Here the search runs over 14 crystals of space group P6_3/mmc, seeking a longitudinal speed of sound of 5.85 km/s within 0.10 km/s. We compute one candidate at a time, with MACE-MPA-0 in MACE 0.3.16. Earlier calculations give the following values of mean nearest-neighbour distance for the candidates.

| candidate | mean nearest-neighbour distance (Å) |
|---|---|
| GaInO3 | 2.02 |
| AlInCu2O5 | 1.97 |
| Nb2RuC | 2.34 |
| Ta2Ga | 2.70 |
| AlInCd2O5 | 2.07 |
| Ta2Al3C4 | 2.04 |
| Li2MgPb | 2.85 |
| ThAl3 | 2.85 |
| NbPt3 | 2.82 |
| YScO3 | 2.12 |
| PbBiO2 | 2.34 |
| NbNi3 | 2.54 |
| Ru3Ge | 2.67 |
| ScAuSn | 2.87 |

The choice is guided by what earlier results show for crystals of space group P6_3/mmc, namely that a larger mean nearest-neighbour distance mostly comes with a lower longitudinal speed of sound.

1. For the first candidate, AlInCd2O5, the calculation gives 5.35 km/s.
2. That is too low, so next we take a crystal with a smaller mean nearest-neighbour distance: AlInCu2O5, whose mean nearest-neighbour distance is 1.97 Å. It gives 5.79 km/s.

This is the crystal we were looking for, and the search ends here.